# Which biaxial strain in the (001) plane gives CdTe (zinc blende) the wanted minimum direct gap

For CdTe (zinc blende), the biaxial strain in the (001) plane is changed until the minimum direct gap comes to 0.52 eV, within 0.01 eV. Method: PBEsol. Program: Quantum ESPRESSO 7.5. Runs are available only at 0, +0.5, +1 and +1.5 %.

The search starts at +1 %. The result is 0.55 eV. This is above the target. To find the direction, a second run is made at 0 %. It gives 0.62 eV. A linear estimate from the last two runs puts the target at about +1.43 %. The next run is at +1.5 %, the nearest setting. Result: 0.52 eV. The run at +1.5 % gives 0.52 eV, which meets the target. Total: three runs.